To find the pressure that brings the volume per atom of LaAlO3 (cubic perovskite) to 10.796 Å³ (tolerance 0.030 Å³), we ran a series of MACE-MPA-0 calculations in MACE. Only the settings 0, 3, 6, 9 and 12 GPa are accessible in the present set of runs.

We started at 0 GPa, which gives 11.101 Å³. At this stage the result was too high. It is known that pressure lowers the volume per atom, so 6 GPa was chosen next, giving 10.791 Å³. No further settings were tried, as this value falls within the tolerance. The search thus required two runs.